Among 10 crystals that contain vanadium, we look for a degree of spin polarisation near the Fermi level of 73.0 %, allowing a tolerance of 4.0 %. The degree of spin polarisation near the Fermi level is computed with optB88-vdW in SIESTA, one candidate at a time. The crystal structures had been relaxed with PBE before these calculations. For all candidates, the mean atomic mass is known in advance, as given in the following table.

| candidate | mean atomic mass (u) |
|---|---|
| TiVO4 (Cmmm) | 27.13 |
| HfVO4 (I-4m2) | 48.90 |
| YHf2V (Pmm2) | 124.21 |
| VBiSe2O2 (Cmmm) | 74.98 |
| Zr3VN (Cmcm) | 67.72 |
| TiVO4 (I-4m2) | 27.13 |
| VWO4 (I-4m2) | 49.80 |
| SrMgVO4 (I4mm) | 32.41 |
| V2O3 (R-3c) | 29.98 |
| HfTiVN3 (Imm2) | 53.22 |

For crystals that contain vanadium, earlier results indicate that the degree of spin polarisation near the Fermi level is mostly lower when the mean atomic mass is higher. The search makes use of this. For TiVO4 (Cmmm), the first candidate, the degree of spin polarisation near the Fermi level comes out as 99.7 %. Since the result is too high, the next candidate should have a higher mean atomic mass. We choose HfVO4, with 48.90 u, and obtain 98.7 %. The result lies above the target. Moving to a higher mean atomic mass, we calculate Zr3VN (mean atomic mass 67.72 u) and find 3.7 %. A linear estimate from the last two results places the target near a mean atomic mass of 53.99 u. The closest remaining candidate is HfTiVN3 (53.22 u), which yields 16.0 %. Because this is too low, the search moves to VWO4, a crystal with a lower mean atomic mass of 49.80 u. Its result is 74.4 %. No further crystals need to be examined, since this one meets the target within the tolerance.